This section records a search for the share of S replaced by Se that brings the lattice parameter b of Bi3SbTe3S3 (Cm) to 4.299 Å, with a tolerance of 0.003 Å. All runs use PBE+D3 in CP2K 2026.2. Calculations are available only at the following settings: 0, 33.3, 66.7 and 100 %.

A first calculation at 33.3 % gives 4.262 Å. The value is too low. As a single run gives no direction, a second is made at 0 %, giving 4.238 Å. A linear estimate based on the last two runs gives about 85 %. Taking the nearest available setting, 100 %, the result is 4.298 Å. This is within the tolerance, and the search ends after three runs.